### Adjustment of the pressure to reach a chosen effective electron mass for MgZnSn2O4 (P4/nmm)

The aim here is to find the pressure at which MgZnSn2O4 (P4/nmm) has an effective electron mass of 0.595 mₑ, within 0.010 mₑ, using LDA calculations in CP2K. The geometries used here were obtained from an earlier relaxation with PBE+D3(BJ). Runs are possible at 0, 1, 2 and 4 GPa and at no other setting.

We start at 2 GPa, which gives 0.419 mₑ. Since the value is too low and one run gives no sense of direction, 4 GPa is tried next. The result is 0.596 mₑ. This meets the target of 0.595 mₑ within the tolerance, which concludes the search. For reference, interpolating between runs places exactly 0.595 mₑ at around 3.99 GPa.